Find, with PBE in SIESTA 5.4.2, the thickness of a film with (101) faces that gives FeNi (P4/mmm) a density of states near the Fermi level of 0.835 states/eV per atom within 0.004 states/eV per atom. Each structure was first relaxed with PBEsol. The calculations can be run at 6.1, 8.1, 10.1 and 12.1 Å and at no other setting.

Start at 6.1 Å, which gives 0.875 states/eV per atom. Since the first run, at an end setting, already gave a value that is too high, only one side is left. Next: 8.1 Å, giving 0.844 states/eV per atom.

Still short of the target, so the next run goes further, to 10.1 Å, and gives 0.833 states/eV per atom. The answer is 10.1 Å, where the value is 0.833 states/eV per atom, found in three runs.